Here we search for the biaxial strain in the (110) plane that gives TiAg (P4/nmm) a Fermi velocity of 3.26 ×10⁵ m/s, with a tolerance of 0.03 ×10⁵ m/s, by running PBE calculations in GPAW. Before these calculations, the crystal structures had been relaxed with a different method, r2SCAN. Runs are available at -0.8, 0, +0.8 and +1.6 % and at no other settings.

Starting at 0 %, the calculation returns 3.87 ×10⁵ m/s. Since the value is too high and one run gives no direction, we probe at +0.8 %. This gives 3.55 ×10⁵ m/s. The straight line through our last two points crosses the target near +1.52 %. Running at +1.6 %, the closest setting, gives 3.26 ×10⁵ m/s. This result is close enough to the target, so the search stops after three runs.